**Finding the pressure at which AlIn3AsP3 (Amm2) reaches a given mean nearest-neighbour distance**

Our task is to locate the pressure that brings the mean nearest-neighbour distance of AlIn3AsP3 (Amm2) to 2.6429 Å, within 0.0010 Å, by means of PBE calculations in VASP 6.6.1. Only the settings 0, 1, 2 and 3 GPa may be used for runs. Intermediate values are not accessible.

A first calculation at 0 GPa gives a value of 2.6528 Å. Because pressure usually brings the atoms closer together, a result that is too high tells us on which side of the current setting to look. The next run uses 1 GPa and yields 2.6427 Å.

This value is close enough to 2.6429 Å, and the search is complete after two runs. If the value is taken to vary linearly between the runs, the target of 2.6429 Å itself corresponds to about 0.98 GPa.